Find the share of Ga replaced by Al that brings the density of Ga3In2SbAs4 (Cm) to 4.67 g/cm³ within 0.04 g/cm³. Calculations use r2SCAN in GPAW. Calculations can only be run at the following settings: 0, 33.3, 66.7 and 100 %.

Run 1 at 0 %: 5.47 g/cm³. The first run, at the outermost setting, gave a value that is too high. With that, the search can only move in one direction. Next comes 33.3 %, with a result of 5.20 g/cm³.

Linearly, the target would lie at about 99 %. The closest setting available is 100 %. It gives 4.65 g/cm³. That is close enough to the target, so we stop here.

The table below lists every run described above, in the order in which it was carried out.

```
share replaced (%)  density (g/cm³)
0                              5.47
33.3                           5.20
100                            4.65
```